For Ta (fcc), we are looking for the volume per atom that gives a pressure of -16 GPa within 2 GPa. Each run is an RPBE calculation in VASP 6.6.1. Only 17.625, 18.391, 19.924, 20.69 and 21.456 Å³ are open to us as settings for the runs.

The first run, at 18.391 Å³, gives 8 GPa. Our current value is too high, and a smaller volume means a higher pressure. That tells us which side to search, so the next setting was 20.69 Å³, giving -12 GPa. From the last two points, a straight line hits the target at roughly 21.15 Å³. The closest setting on offer is 21.456 Å³, with a result of -17 GPa. With that inside the tolerance, we can stop. The search used three runs altogether.